Among 13 crystals with the zinc-blende structure, a crystal with a band gap of 1.61 eV, within 0.09 eV, was sought. The band gap was calculated for one candidate at a time with PBEsol0 in PySCF. The calculations used crystal structures that had been relaxed with PBE. The mean atomic mass of each candidate, known beforehand, is listed below.

```
candidate	mean atomic mass (u)
HgTe	164
AlAs	51
TiGe	60
InN	64
CdS	72
InP	73
GaP	50
SiC	20
CdTe	120
RuSi	65
ZnSe	72
GeC	42
AlN	20
```

Earlier results for crystals with the zinc-blende structure show that those with a higher mean atomic mass mostly have a smaller band gap. This trend guided the choice of candidates. Starting with AlN, the band gap comes out as 5.17 eV. This is above the target, so a crystal with a higher mean atomic mass was chosen next: CdTe, whose mean atomic mass is 120 u. It gives 1.78 eV. The value lies above the target. HgTe, whose mean atomic mass is higher at 164 u, was calculated next and gives 0.50 eV. The search ended without a match. From the results obtained and the selection rule, the target crystal is expected to have a mean atomic mass between 120 u and 164 u, but none of the untried candidates falls in this interval. The closest value was obtained for CdTe, at 1.78 eV.